We searched 8 point defects in crystals that contain magnesium for a defect formation energy of 0.673 eV (tolerance 0.100 eV), calculating one candidate after another with WC in SIESTA 5.4.2.

Previous calculations provide the maximum shift of a host atom for every candidate, listed below.

```
candidate   crystal structure                                                                         defect  max. shift of a host atom (Å)
Mg2ZnCdTe4                 Cm                           Te vacancy (next to 3 Mg and 1 Zn), cell of 31 atoms                          0.792
Mg3Zn2CdO6               P3m1                              Zn-on-Mg antisite (site 2 of 3), cell of 36 atoms                          0.027
MgZnO2                 P4/mmm  Mg-on-Zn antisite, −0.75% biaxial strain in the (001) plane, cell of 32 atoms                          0.027
Mg2Ge            antifluorite                                            Ge-on-Mg antisite, cell of 24 atoms                          0.011
LiMg2Pt                  R-3m     Mg-on-Pt antisite, +2% biaxial strain in the (111) plane, cell of 32 atoms                          0.162
MgCdTe2                  P3m1                                            Cd-on-Mg antisite, cell of 36 atoms                          0.026
MgCd2S3                  P3m1                                     S vacancy (next to 4 Cd), cell of 23 atoms                          0.729
MgZn2O3                  C2/m                                     Zn vacancy (site 2 of 2), cell of 23 atoms                          0.129
```

Earlier results for point defects in crystals that contain magnesium suggest that the defect formation energy is mostly higher where the maximum shift of a host atom is larger, and the search uses this as a guide. The first candidate is the Zn-on-Mg antisite in Mg3Zn2CdO6, with a defect formation energy of 2.345 eV. The result is above the target, so we moved to the Ge-on-Mg antisite in Mg2Ge, whose maximum shift of a host atom is smaller at 0.011 Å. It gives 0.709 eV. So this is the one, and the search is complete after two runs.